Tuning the lattice parameter c of PtSi (Pnma) by share of Si replaced by Ge

Calculations with MACE-MPA-0, performed in MACE, are used to determine the share of Si replaced by Ge at which PtSi (Pnma) attains a lattice parameter c of 6.180 Å, within 0.006 Å. Calculations can be carried out only at the following settings: 0, 25, 50, 75 and 100 %.

The first run, at 25 %, gives 6.123 Å. Since the value is too low and its dependence on the setting is not yet known, a further run is made at 0 %. It gives 6.076 Å.

A straight line through the last two runs reaches the target at about 55 %. The nearest available setting, 50 %, gives 6.143 Å. A linear estimate from the last two runs places the target near 78 %. The closest available setting is 75 %, which gives 6.178 Å. This satisfies the tolerance. In total the search comprised four runs.